**Crystals that contain aluminium screened for a target transverse speed of sound**

There are 11 crystals that contain aluminium to choose from. The aim is a transverse speed of sound of 2.87 km/s, within 0.06 km/s. Candidates are calculated one after the other with MACE-MPA-0 in MACE. We already know the mean atomic mass of all candidates. It is listed below.

| candidate | mean atomic mass (u) |
|---|---|
| Al5SbAs4 (I-4m2) | 55.6 |
| Ba3LaTaAl3O12 (Amm2) | 50.2 |
| Ca2AlRuO6 (Fm-3m) | 30.4 |
| Al4Sb2AsP (R3m) | 57.2 |
| ScAlB2N4 (P1) | 18.7 |
| AlNi3C (Pm-3m) | 43.0 |
| Y2Sc2AlInAs6 (P2/m) | 71.6 |
| AlIr (CsCl type) | 109.6 |
| NaAlH4 (I-4m2) | 9.0 |
| ScAl2InN4 (I-4) | 33.7 |
| Nb3AlCo8 (C2/m) | 64.8 |

Earlier results for crystals that contain aluminium show a pattern. Those with a higher mean atomic mass mostly have a lower transverse speed of sound. This guides the choice of candidates.

The starting candidate is ScAlB2N4. The value obtained is 4.20 km/s.

This is too high. The next candidate should have a higher mean atomic mass. We take Y2Sc2AlInAs6, with a mean atomic mass of 71.6 u. It gives 2.49 km/s.

The last two results define a straight line. It reaches the target at a mean atomic mass of about 59.8 u. Among those left, Al4Sb2AsP is closest, at 57.2 u, and gives 2.76 km/s.

On a linear estimate, the target corresponds to a mean atomic mass of about 51.3 u. The nearest remaining candidate is Ba3LaTaAl3O12, with a mean atomic mass of 50.2 u. It yields 3.51 km/s.

A linear estimate from the last two results points to a mean atomic mass near 56.2 u. The closest candidate left is Al5SbAs4, with 55.6 u. Its value is 2.89 km/s.

This crystal meets the requirement, and the search ends.